Calculations with PBEsol in VASP 6.6.1 serve to establish the strain along [111] under uniaxial stress at which TaC (rock salt) attains a mean nearest-neighbour distance of 2.2272 Å, within 0.0008 Å. The available runs are restricted to the settings -1.5, 0, +1.5 and +3 %.

At 0 %, the first run yields 2.2219 Å.
As the current value is too low and stretching a crystal usually moves its atoms apart, the search moves to +3 %. The result there is 2.2325 Å.
Drawing a straight line through the two most recent results gives about +1.5 % for the target. The run at +1.5 %, the nearest available setting, gives 2.2268 Å.
The result agrees with the target of 2.2272 Å within the tolerance, so no further run is needed.